The lattice parameter a of MoB2 (P6/mmm) and the pressure that delivers it

The question is simple: for which pressure does the lattice parameter a of MoB2 (P6/mmm) come to 3.02 Å, within a margin of 0.01 Å? Calculations with PET-OMAD-S in UPET supply the answer. Only certain settings are open to the calculations here, namely 0, 5, 10, 15 and 20 GPa.

At 5 GPa, the starting point, the result is 3.00 Å. At this point the value is too low. It is well established that pressure usually shortens the lattice parameters, so 0 GPa is the sensible next step. It gives 3.02 Å. Close enough to the target of 3.02 Å, that result ends the search.